The target was a maximum zone-centre phonon frequency without LO shift of 255.37 cm⁻¹, within 8.00 cm⁻¹. The candidates were 10 crystals that contain gallium. I calculated one at a time, with PBEsol+D3 in SIESTA 5.4.2.

These are the known mean atomic masses of the candidates:

| candidate | structure | mean atomic mass (u) |
|---|---|---|
| Ga2In2Se3S | P3m1 | 79.76 |
| GaInAs2 | R3m | 83.60 |
| Ga3As2N | I-4m2 | 62.17 |
| AlGa3Bi2P2 | Amm2 | 89.51 |
| GaIn2Sb3 | I-4m2 | 110.77 |
| AlGaIn2O6 | P-6m2 | 42.23 |
| GaAs | wurtzite | 72.32 |
| GaP | zinc blende | 50.35 |
| AlGa3Sb2P2 | Amm2 | 67.70 |
| Ga3As2P | I-4m2 | 65.00 |

I chose by mean atomic mass. In earlier results for crystals that contain gallium, crystals with a higher mean atomic mass mostly have a lower maximum zone-centre phonon frequency without LO shift. The first candidate was GaAs. Its maximum zone-centre phonon frequency without LO shift came out at 271.28 cm⁻¹. The result was above the target. So I went to a higher mean atomic mass and chose Ga2In2Se3S (79.76 u). That gave 302.06 cm⁻¹. The rule of thumb failed for Ga2In2Se3S. Its result moved away from the target, so mean atomic mass doesn't decide everything. The search went on. Since the value is too high, we try GaInAs2, which has a higher mean atomic mass (83.60 u). Result: 253.47 cm⁻¹. That matches 255.37 cm⁻¹ within the tolerance. This is the one. It took three runs.